**Pressure and the basal-plane thermal expansion coefficient at 300 K of Be (hcp)**

We seek the pressure at which Be (hcp) has a basal-plane thermal expansion coefficient at 300 K of 10.5 ×10⁻⁶/K, within 0.1 ×10⁻⁶/K. The answer comes from PBEsol calculations in VASP. Only the settings 0, 1.5, 3, 4.5 and 6 GPa are available for runs.

At 0 GPa, the first run yields 11.0 ×10⁻⁶/K.

The search started from an extreme setting. That run gave a value that was too high. All remaining settings therefore lie on one side. The next choice was 1.5 GPa, which gave 10.5 ×10⁻⁶/K.

This meets the target of 10.5 ×10⁻⁶/K within the tolerance. The search ends after two runs.